We want the maximum atomic spin moment of Mn2CoNi (Pmmm) to be 1.934 μB, within 0.010 μB, and vary the biaxial strain in the (001) plane to get there. The calculations use PBEsol in GPAW. Possible runs are restricted to the settings -2, -1, 0, +1 and +2 %.

At +2 % the result is 2.179 μB. Next run: 0 %, which gives 2.053 μB. It was chosen because the first run used a setting at one end of the range and gave too high a value, so all remaining candidates lie on one side. The linear estimate from the last two runs is about −1.9 %. The nearest setting that can be used is −2 %. It gives 1.927 μB. Since this lies within the tolerance, the setting is accepted and the search ends.